### Search for the number of layers at which InCuTe2 (P-4m2) reaches a given electron affinity

Goal: an electron affinity of 3.97 eV for InCuTe2 (P-4m2), within 0.02 eV, by varying the number of layers. All runs use PBE+D3(BJ) in VASP. Each run must use one of the following settings: 1, 2, 3 and 5 layers.

The search starts at 3 layers with a result of 4.07 eV. To find the direction from a result that is too high, a second run is made at 2 layers, giving 3.98 eV. The tolerance is met, which completes the search after two runs.